Search for the thickness of a film with (100) faces that yields a target surface energy in InAlN2 (Pmn2_1)

The thickness of a film with (100) faces at which the surface energy of InAlN2 (Pmn2_1) reaches 1.63 J/m², within 0.01 J/m², is determined from PET-MAD-S 1.6 calculations performed with UPET 0.3.1. The search was confined to the discrete settings 4.9, 6.6, 8.2 and 9.9 Å.

The first run, at 4.9 Å, gives 1.79 J/m². The value from the first run at an extreme setting was found to be too high, which left settings on one side only. 8.2 Å was taken next and gave 1.65 J/m². Proceeding further in the same direction, a calculation at 9.9 Å is performed and gives 1.62 J/m². The target of 1.63 J/m² is thus met within the tolerance, and no further runs were required.